Using PBEsol in GPAW, we look for the biaxial strain in the (100) plane that brings the volume per atom of HfCoW (Fmmm) to 14.880 Å³, within 0.030 Å³. The set of allowed settings is limited to -1.5, -0.75, 0, +0.75 and +1.5 %.

A first calculation at -0.75 % yields 15.003 Å³.

At this point the value is too high. It is known that stretching a crystal usually gives it more volume, so the search moves to -1.5 %. The result there is 14.875 Å³.

With 14.875 Å³ at -1.5 %, the target is reached, and the search is complete.

For exactly 14.880 Å³, interpolation between the runs gives a setting of about -1.471 %.